Which pressure gives InB3As2N2 (R3m) the change in volume per atom we want

At what pressure does the change in volume per atom of InB3As2N2 (R3m) come to -4.9 % (within 0.3 %)? To find out, we ran LDA calculations in CP2K 2026.2. Runs can only be done at the following settings: 4, 8, 12 and 16 GPa.

Our first run is at 4 GPa, with a result of -2.5 %. With the first run at one end of the range and its value too high, the remaining choices all lie on one side. Running 8 GPa gives -4.7 %. This is close enough to the target of -4.9 %, which ends the search after two runs.